**Screening crystals of space group P-3m1 by maximum zone-centre phonon frequency without LO shift**

Question: which of 13 crystals of space group P-3m1 reaches a maximum zone-centre phonon frequency without LO shift of 874.35 cm⁻¹, within 20.00 cm⁻¹? I answer it one calculation at a time, with MACE-MPA-0+D3(BJ) in MACE. Known volumes per atom of the candidates, from earlier calculations:

| candidate | volume per atom (Å³) |
|---|---|
| Al2CdSiO6 | 10.755 |
| LaIn2PO6 | 14.372 |
| ZrTiS4 | 20.644 |
| Ba2SrTi3O9 | 12.588 |
| Sc2O3 | 11.000 |
| Sc2GaInO6 | 12.355 |
| LaIn2SbO6 | 15.224 |
| LaIn2AsO6 | 14.719 |
| TiSn4S10 | 21.465 |
| Al2HgSiO6 | 11.038 |
| ScGa2InO6 | 11.475 |
| BaHfP2O8 | 15.245 |
| Mg2CdAs2 | 21.838 |

Earlier results for crystals of space group P-3m1 show that those with a larger volume per atom mostly have a lower maximum zone-centre phonon frequency without LO shift. I use this to choose candidates. Starting with ScGa2InO6: 653.00 cm⁻¹. Below target. The next choice is Sc2O3, with a smaller volume per atom of 11.000 Å³, giving 547.71 cm⁻¹. Sc2O3 went the wrong way, contrary to the rule of thumb. The volume per atom does not decide everything. The search goes on. Since the value falls short of the target, a candidate with a smaller volume per atom is chosen, namely Al2CdSiO6 (10.755 Å³). The calculation yields 878.76 cm⁻¹. This is the crystal I was looking for.